Share of Se replaced by S as a control on the lattice parameter b of TaNbTe2Se2 (single layer)

Calculations with PBE in VASP 6.6.1 are used to determine the share of Se replaced by S at which TaNbTe2Se2 (single layer) has a lattice parameter b of 6.148 Å, to within 0.007 Å. It should be kept in mind that the calculations were restricted to 0, 25, 50, 75 and 100 %.

We begin at 75 %, where the calculation yields 6.085 Å. This is too low, and a single run does not show which way to go, so a second run is made at 50 %. It gives 6.133 Å.

The change was in the right direction but too small, so we go on to 25 % and obtain 6.170 Å. The settings 25 % and 50 % are neighbours in the available range, and the target of 6.148 Å lies between their results, yet neither result falls within the tolerance. The closest is 50 %, with 6.133 Å. A straight line between the two results would reach the target at about 40 %.